## Dependence of the lattice parameter c of K3AuGe4 (Pmmn) on share of Ge replaced by Si

The question is which share of Ge replaced by Si gives K3AuGe4 (Pmmn) a lattice parameter c of 5.9176 Å, allowing 0.0090 Å. It is settled by PBEsol calculations in VASP 6.6.1. Runs exist for 0, 37.5, 62.5, 75 and 100 % only.

At 0 %, the starting point, the result is 6.0628 Å. Too high a value at the very first setting, which lies at one end of the range, leaves settings on one side only. Of these, 37.5 % is tried next and gives 5.9867 Å. The last two runs, joined by a straight line, point to roughly 72 %. 75 % is the closest setting available and yields 5.9139 Å. 75 % is the answer: it gives 5.9139 Å, close enough to 5.9176 Å, after three runs.